To find the biaxial strain in the (001) plane that brings the band gap of La4N3F3 (P2/m) to 0.94 eV (within 0.02 eV), a series of r2SCAN calculations was run in the unnamed code. Runs are available only at -4.5, -3, -1.5 and 0 %.

The first run, at 0 %, gives 1.29 eV. Run one was made at the end of the range and returned too high a value. That leaves settings on one side only. −3 % comes next and gives 1.11 eV. Drawing a straight line through the last two results puts the target near −5.8 %. At −4.5 %, the nearest setting available, the result is 0.94 eV. This lies within tolerance of the target of 0.94 eV, and the search ends after three runs.